### Searching films that contain silicon for a target ionisation energy

We want to find, among 11 films that contain silicon, one with an ionisation energy of 6.2 eV, give or take 0.1 eV. Candidates are calculated one after another with PBEsol in GPAW 26.7.0.

Earlier calculations provide the band gap for every candidate, shown here.

```
candidate	crystal structure	film	band gap (eV)
Si3Br(0001)	–	10 Å, H-capped, Br at the surface	0.56
TiSiO4(001)	P2_1	4.8 Å	0.96
Zn5Si5Te2C5S3(11-20)	–	8 Å, Te at the surface	0.63
Si2GeC(100)	Pmn2_1	9.7 Å	0.32
MgSiO3(001)	C2/m	16.5 Å	2.84
Al2Si2O7(001)	C2/c	8.8 Å	4.78
Si2GeN4(001)	P2_1/m	13.6 Å	3.15
ZrSiC2(11-20)	P6_3mc	6.7 Å	0.83
Si3Ge2Sn(010)	Imm2	8.1 Å, H-capped	0.81
CdSiP2(11-20)	R3m	7.8 Å	0.50
SrCu2SiS4(100)	I-42m	15.3 Å	1.41
```

Among films that contain silicon, a larger band gap has mostly gone with a higher ionisation energy in earlier results. We use this to choose the next candidate.

We start with Si3Ge2Sn(010), which gives 4.4 eV. The result is too low. Choosing a larger band gap, we take Si2GeN4(001), whose band gap is 3.15 eV, and get 7.3 eV. Since the value is too high, a crystal with a smaller band gap comes next. That is SrCu2SiS4(100), at 1.41 eV, and it yields 4.8 eV. From a straight line through the last two results, the band gap we want is about 2.38 eV. The nearest remaining candidate is MgSiO3(001) (2.84 eV), giving 6.1 eV. That makes this the crystal we were after, and the search is complete.